We want to find, among 13 crystals of space group C2/m, a crystal with a bulk modulus of 46.1 GPa, allowing 6.0 GPa either way. The bulk modulus is calculated one candidate after another with MACE-MPA-0+D3(BJ) in MACE 0.3.16.

We start from what earlier calculations have already established, namely the formation energy of each candidate, given in the table that follows.

| candidate | formation energy (eV/atom) |
|---|---|
| ZrHf2TiS8 | -1.60 |
| GeSn2Se6 | -0.33 |
| Bi4Se3S3 | -0.47 |
| Bi4Sb2Te9 | -0.22 |
| LaAlAu2O4 | -2.02 |
| Sc2AlGa2N5 | -1.14 |
| BiSbTeSe2 | -0.29 |
| ZrHfSn2S8 | -1.07 |
| Bi2Sb2Te5S | -0.22 |
| MgCdCl4 | -1.69 |
| MgSiO3 | -2.84 |
| ZrSn3S8 | -0.80 |
| Sr4MgZnB4O12 | -2.90 |

Earlier results for crystals of space group C2/m show that formation energy and bulk modulus mostly move in opposite directions, so that a higher formation energy tends to go with a smaller value of bulk modulus. We use this to guide the choice among the candidates.

We start with BiSbTeSe2, for which the calculation gives 35.4 GPa. That falls short, so we pick a candidate with a lower formation energy, namely Bi4Se3S3 (-0.47 eV/atom), which yields 35.3 GPa. The result for Bi4Se3S3 moved away from the target, against the rule of thumb, so the formation energy is not all that counts. We continue the search. We are below the target and therefore move to a lower formation energy. For ZrSn3S8, at -0.80 eV/atom, we find 46.4 GPa. The result meets the condition, so this is the crystal sought, found after three runs.